This section determines the strain along a shortest lattice vector under uniaxial stress at which TaSeS (single layer) attains a mean nearest-neighbour distance of 2.5147 Å, within 0.0007 Å, using PET-OMat-S calculations carried out in UPET. Calculations are available at 0, +1, +2 and +3 % and at no other settings.

A first calculation is made at +3 % and returns 2.5124 Å. Since the first run sat at a limit of the range and undershot, the remaining candidates all lie on one side. Of these, +2 % comes next, with a result of 2.5161 Å. Although the results for the neighbouring settings +2 % and +3 % enclose the target of 2.5147 Å, both remain outside the tolerance. The best of them is +2 %, which gives 2.5161 Å. By linear interpolation the target would be reached at about +2.4 %.